Target: mean nearest-neighbour distance of V3Si (Pm-3n) equal to 2.393 Å, within 0.005 Å. The share of V replaced by Cr needed is found from r2SCAN calculations in GPAW. The available settings are limited to 0, 16.7, 50, 83.3 and 100 %.

The search begins at 83.3 %, which gives 2.313 Å.

The value is below the target. A second run at 16.7 % is made to find the direction and gives 2.393 Å. This falls within the tolerance, so no further settings were tried.